Which of 9 crystals of space group Pmm2 has an effective electron mass within 0.010 mₑ of 0.507 mₑ? Candidates are calculated one by one with PBE+D3(BJ) in the unnamed plane-wave code.

Earlier calculations give the band gap for every candidate, as shown in the following table.

| candidate | band gap (eV) |
|---|---|
| GaB3AsN3 | 0.8 |
| SrHgPBr | 0.5 |
| AlB3P2N2 | 0.6 |
| HfTi2GeO8 | 2.3 |
| AlB3AsN3 | 0.8 |
| ZnSn3O4 | 0.6 |
| Al2B2AsN3 | 0.8 |
| MgSn3O4 | 0.5 |
| GaB3P2N2 | 0.5 |

To steer the search, the trend from earlier results for crystals of space group Pmm2 is used. Where the band gap is larger, the effective electron mass is mostly larger as well. Starting with HfTi2GeO8, the result is 0.557 mₑ. The value exceeds the target, so the search moves to a smaller band gap. GaB3AsN3, at 0.8 eV, gives 0.573 mₑ. The value for GaB3AsN3 went the wrong way, which shows that band gap does not fully determine the result. The search continues. To bring the value down, MgSn3O4 is calculated next, with a smaller band gap of 0.5 eV. It yields 0.417 mₑ. The value falls short of the target, so the search moves to a larger band gap. AlB3P2N2, at 0.6 eV, gives 0.505 mₑ. With this result the target of 0.507 mₑ is met, and the search stops after four runs.